The volume per atom of Hg3S2Cl2 (I2_13) as a function of pressure

We searched for the pressure that brings the volume per atom of Hg3S2Cl2 (I2_13) to 25.56 Å³ within 0.10 Å³, calculating each setting with r2SCAN in the unnamed code. The available runs are restricted to 0, 1, 2 and 4 GPa, and intermediate settings were not computed.

At 0 GPa, the starting point, the result is 26.48 Å³.

The value so far is too high, and since pressure lowers the volume per atom, the next run moved to 1 GPa, which gave 25.60 Å³. With this the target of 25.56 Å³ is met within the tolerance, and the search is complete.